Which of 8 crystals that contain strontium has a mean nearest-neighbour distance of 1.9541 Å, within 0.0200 Å? To answer this, we run SevenNet-l3i5 calculations in SevenNet, one candidate at a time. Each candidate comes with a known mean atomic mass, listed in the table below.

| candidate | structure | mean atomic mass (u) |
|---|---|---|
| BaSrZr2O6 | Fm-3m | 50 |
| SrCaScReO6 | F-43m | 45 |
| Sr2RuSnO6 | C2/m | 49 |
| BaSrTi2O6 | Pmm2 | 42 |
| Sr2NiCu3As4 | C222 | 72 |
| BaSrRu2O6 | Imm2 | 52 |
| BaSrHgP2 | Cmc2_1 | 97 |
| SrMoO4 | I4_1/a | 41 |

The choice follows a trend from earlier results. In crystals that contain strontium, the mean nearest-neighbour distance is mostly larger when the mean atomic mass is higher.

Our first calculation treats BaSrZr2O6 and gives a mean nearest-neighbour distance of 2.2885 Å. With the result above the target, we turn to a lower mean atomic mass. The candidate SrMoO4 has a mean atomic mass of 41 u and gives 1.9402 Å. The search stops here, after two runs, because this crystal meets the target closely enough.